The target is a volume per atom of 19.997 Å³ for TiSiO4 (F-43m), within 0.060 Å³, and the setting to find is the pressure. The runs used WC in ABINIT. Runs are possible only at 0, 2, 4 and 6 GPa.

The first run, at 0 GPa, gives 20.507 Å³. The value so far is too high. Since pressure lowers the volume per atom, the next run was 4 GPa, which gave 19.857 Å³. The results at 0 GPa and 4 GPa bracket the target. At 2 GPa, between them, the value is 20.169 Å³. No setting reaches the target of 19.997 Å³ within the tolerance. The target lies between the results for 2 GPa and 4 GPa, which are neighbouring settings, but neither result is close enough. The closest is 4 GPa, at 19.857 Å³. A straight line between the two results reaches 19.997 Å³ at about 3.1 GPa.